**Locating a target elastic constant C11 within crystals that contain nitrogen**

Using the unnamed code and PBEsol, the elastic constant C11 is calculated for candidates from a set of 9 crystals that contain nitrogen, one at a time, until a value within 8 GPa of 496 GPa is found. The formation energy of each candidate, known from earlier calculations, is listed below.

```
candidate           formation energy (eV/atom)
Ta3NbN2 (P3m1)                           −0.94
Ti3TaAl2N2 (P3m1)                        −1.17
Ti2AlN (P6_3/mmc)                        −1.29
Al4InN5 (R-3m)                           −0.96
Ni3N4 (Fd-3m)                             0.50
Ga6AsN5 (P31m)                           −0.40
YGaN2 (R-3m)                             −0.90
Lu5Y2GaN8 (P4/mmm)                       −1.62
TiTaN2 (P-6m2)                           −1.57
```

Earlier results for crystals that contain nitrogen show that those with a higher formation energy mostly have a lower elastic constant C11. This guides the choice of candidates.

Run 1, Al4InN5: 514 GPa.

To lower the result, YGaN2 is chosen, whose formation energy is higher (−0.90 eV/atom). Its value is 320 GPa.

To raise the result, Ta3NbN2 is chosen, whose formation energy is lower (−0.94 eV/atom). Its value is 457 GPa.

The search ends here without a candidate. According to the rule that guided it and the values computed so far, the wanted crystal would have a formation energy from −0.96 eV/atom to −0.94 eV/atom, and none of the candidates not yet computed lies in that interval. Of the crystals computed, Al4InN5 came closest, at 514 GPa.